For SnSeS (P2_1/m), the question is what biaxial strain in the (100) plane gives a density of 5.326 g/cm³, within 0.008 g/cm³. Runs at different settings were calculated in Quantum ESPRESSO 7.5 with PBE+D3(BJ). No settings other than -1.6, -0.8, 0, +0.8 and +1.6 % can be used in the calculations.

The value at +0.8 %, the first setting tried, is 5.247 g/cm³. The current result is too low. From physics it is known that stretching a crystal usually lowers its density. Following this, the next run used -0.8 % and gave 5.328 g/cm³. With this value inside the tolerance, the search is finished.